Take 12 crystals that contain copper. We look for a maximum zone-centre phonon frequency without LO shift of 253.0 cm⁻¹, with a tolerance of 10.0 cm⁻¹. We calculate one crystal after another with PET-OMAD-S in UPET 0.3.1. We start from what earlier calculations give us. That is the mean nearest-neighbour distance of every candidate, listed below.

| candidate | structure | mean nearest-neighbour distance (Å) |
|---|---|---|
| AlCu2Pt | Heusler | 2.56 |
| Al2Cu | I4/mcm | 2.51 |
| TiCu | P4/nmm | 2.56 |
| Cu3AgPt2 | Amm2 | 2.61 |
| Cu2HgSiS4 | I-42m | 2.23 |
| CuAgN | P-6m2 | 1.97 |
| Cu2HgGeS4 | I-42m | 2.30 |
| SrCu2Si2 | I4/mmm | 2.56 |
| Cu5Pt3 | R-3m | 2.61 |
| CuSn4As3 | P-6m2 | 2.70 |
| MgCu3 | R-3m | 2.55 |
| InCuAu | half-Heusler | 2.67 |

For crystals that contain copper, a larger mean nearest-neighbour distance mostly goes with a lower maximum zone-centre phonon frequency without LO shift. That is what earlier results show. So it guides which candidate we pick. The search begins with MgCu3. Its maximum zone-centre phonon frequency without LO shift is 288.7 cm⁻¹. Too high. We move to Cu3AgPt2, whose mean nearest-neighbour distance is larger at 2.61 Å. That gives 213.2 cm⁻¹. Below target. We go to AlCu2Pt, with its smaller mean nearest-neighbour distance of 2.56 Å, and get 256.8 cm⁻¹. That is close enough to the target. This crystal is the one, and it took three runs to find.